We wanted to find the pressure at which LiMgIn2 (F-43m) had a lattice parameter a of 6.972 Å, give or take 0.010 Å. For that we ran PET-OMAD-S in UPET 0.3.1. Only the settings 0, 1.5, 3 and 6 GPa are admissible for the calculations.

We started at 0 GPa and got 7.063 Å. At this point the value was too high. We knew that pressure usually shortens the lattice parameters, so we moved to 1.5 GPa, which gave 6.969 Å. So we had hit the target within the tolerance and stopped. Interpolated between the runs, the exact value of 6.972 Å sat at about 1.45 GPa.